Adjusting strain along [111] under uniaxial stress to reach a target Fermi velocity for AlNi (CsCl type)

Which strain along [111] under uniaxial stress gives AlNi (CsCl type) a Fermi velocity of 7.241 ×10⁵ m/s, within 0.004 ×10⁵ m/s? Each run is a PBE calculation in Quantum ESPRESSO. Calculations can be done at -2, -1, 0, +1 and +2 % only.

Run 1 at 0 % yields 7.275 ×10⁵ m/s. This is too high, but one point gives no direction. Trying +1 %, which gives 7.242 ×10⁵ m/s. This meets the target: +1 %, with 7.242 ×10⁵ m/s.